The target is a strain normal to the plane of -0.55 % for AlBPN (P3m1), with a tolerance of 0.06 %. The setting varied is biaxial strain in the (0001) plane. Each run is a PET-OMat-S calculation in UPET. Calculations can be run at -2, -1, +1 and +2 % and at no other settings.

Starting at -2 % gives a value of 0.60 %.

So far the result is too high. Since a crystal that is stretched in a plane usually gets thinner across it, the search moves to -1 %. The value there is 0.25 %.

By a straight line through the last two results, the target lies at about +1.3 %. +1 % is the nearest setting that can be used. It gives -0.27 %.

A linear estimate from the last two runs puts the target near +2.1 %. The run is made at +2 %, the closest available setting. The result is -0.53 %.

That is within the allowed distance from -0.55 %. The search is complete.